Which of 13 crystals of space group P-43m has a longitudinal speed of sound of 3.321 km/s, within 0.200 km/s? We calculate the longitudinal speed of sound for one candidate at a time, using PET-OMat-S in UPET. The following table gives the mean nearest-neighbour distance of every candidate, taken from earlier calculations.

| candidate | mean nearest-neighbour distance (Å) |
|---|---|
| Sc3GaN4 | 2.05 |
| W3SiC4 | 1.94 |
| Li4Ga4SiGe3 | 2.58 |
| ZnCd3Se4 | 2.57 |
| Li4Zn4As3P | 2.54 |
| Si3P4 | 2.29 |
| Si3Bi4 | 2.75 |
| Si4GeSn3 | 2.53 |
| Si3As4 | 2.43 |
| AlB3As4 | 2.18 |
| In4Sb3As | 2.78 |
| Si3Sb4 | 2.65 |
| Zr3HfPt4Ge4 | 2.68 |

For crystals of space group P-43m, earlier results show that the mean nearest-neighbour distance and the longitudinal speed of sound mostly move in opposite ways. So a larger mean nearest-neighbour distance points to a lower longitudinal speed of sound. I chose candidates with this in mind.

1. We start with Zr3HfPt4Ge4. The result is 4.524 km/s.
2. The value is too high, so the next crystal needs a larger mean nearest-neighbour distance. We try In4Sb3As (2.78 Å) and get 3.388 km/s.

It meets the target within the tolerance. The search needed two runs to find this crystal.